# Finding a wanted volume per atom among crystals that contain cobalt

I have 15 crystals that contain cobalt to choose from and want one with a volume per atom of 14.39 Å³, within 0.40 Å³. The volume per atom is calculated with PBE in VASP 6.6.1, candidate by candidate. As a guide, here is the known mean atomic mass of each candidate.

```
candidate     structure  mean atomic mass (u)
Co2NiSi3          P-3m1                  43.5
ZrTiFeCo3         P-3m1                  62.0
CoB           CsCl type                  34.9
TmY2Co13C2       P6/mmm                  63.2
CoNiMo2Si8         P2/m                  44.5
Co7AgO8            R-3m                  40.5
Nb8ZnCo3           C222                  82.1
Ga6Co7Ge2         Fd-3m                  65.1
CoPtGe2          Pmc2_1                  99.8
InCoAu2P7        P2_1/m                  71.3
Cd3CoSe4           Amm2                  89.0
Zr6Zn16Co6Cu      Fm-3m                  69.3
Fe4CoB2As        I4/mcm                  47.4
Co3NiCu            Imm2                  59.8
LaCoNi2B           Imma                  65.2
```

Among crystals that contain cobalt, a higher mean atomic mass mostly goes with a larger volume per atom, as earlier results show. This tells me which candidate to try.

1. I start with Co3NiCu, whose volume per atom comes out as 11.08 Å³.
2. Too low, so the next candidate should have a higher mean atomic mass. I pick InCoAu2P7, with 71.3 u, which gives 18.53 Å³.
3. A straight line through the last two results puts the target at a mean atomic mass of about 64.9 u. Of the crystals left, Ga6Co7Ge2 comes nearest, with 65.1 u, and it gives 12.61 Å³.
4. The linear estimate from the last two results is a mean atomic mass of about 67.0 u. Among the remaining crystals, LaCoNi2B with 65.2 u is nearest, and its result is 14.37 Å³.

So this is the crystal the search was after, and I stop here.